At which strain along [100] under uniaxial stress does the mean nearest-neighbour distance of Al2Ga3P5 (Cm) come to 2.374 Å, within 0.001 Å? Calculations with SevenNet-0 in SevenNet 0.13.0 are used to answer this. The available settings were limited to -3, -2, -1 and 0 %.

A first run is made at 0 % and gives 2.379 Å.

The value so far is too high. Since stretching a crystal usually moves its atoms apart, the next setting is −1 %, which gives 2.374 Å.

This is within the tolerance, and the search ends after two runs.